For Ni3RuSi2Ge2 (Pm), we vary the biaxial strain in the (001) plane until the density matches 7.810 g/cm³ to within 0.010 g/cm³, calculated with PBEsol in VASP 6.6.1. Calculations are available only at -3, -2, -1 and 0 %.

At 0 %, the initial calculation yields 7.727 g/cm³. The value obtained so far is too low. It is known that stretching a crystal usually lowers its density, so the search moves to −2 % and obtains 7.890 g/cm³. The last two results, joined by a straight line, meet the target at roughly −1.0 %. At −1 %, the nearest setting, the calculation yields 7.809 g/cm³. The search is complete after three runs, since this value matches the target within the tolerance.

Below, the runs appear in the order in which they were made.

```json
[
  {"strain (%)": 0, "density (g/cm³)": 7.727},
  {"strain (%)": -2, "density (g/cm³)": 7.890},
  {"strain (%)": -1, "density (g/cm³)": 7.809}
]
```